# Finding the thickness of a hydrogen-capped film with (110) faces at which C (diamond) reaches a target ionisation energy

Calculations with PBEsol in GPAW 26.7.0 are used to determine the thickness of a hydrogen-capped film with (110) faces at which the ionisation energy of C (diamond) equals 2.955 eV, within a tolerance of 0.010 eV. Only the settings 3.8, 10.1, 16.4 and 22.7 Å can be used in the calculations.

At 3.8 Å, the calculation yields 3.841 eV. An initial value above the target, obtained at the limit of the range, left settings on only one side to try. Next was 10.1 Å: 3.059 eV. The value moved toward the target without reaching it. Continuing in the same direction, 16.4 Å gives 2.960 eV. This result lies within the tolerance of the target, and the search ends here.